### Cu2O (Pn-3m): setting the uniaxial stress by strain along [111] under uniaxial stress

The question is which strain along [111] under uniaxial stress brings the uniaxial stress of Cu2O (Pn-3m) to -0.34 GPa, within 0.06 GPa. Calculations with PBEsol in the unnamed code answer it. The set of possible settings is limited to -3, -1.5, +1.5 and +3 %.

At -1.5 %, the first result is -0.22 GPa. So far the result is too high. Since more stretching needs more tensile stress, the next setting is -3 %. It gave -0.52 GPa. The results for -3 % and -1.5 % straddle -0.34 GPa. These settings are neighbours. Neither result is close enough. -1.5 % gives the nearest value, -0.22 GPa. A straight line between the two results meets the target near -2.1 %.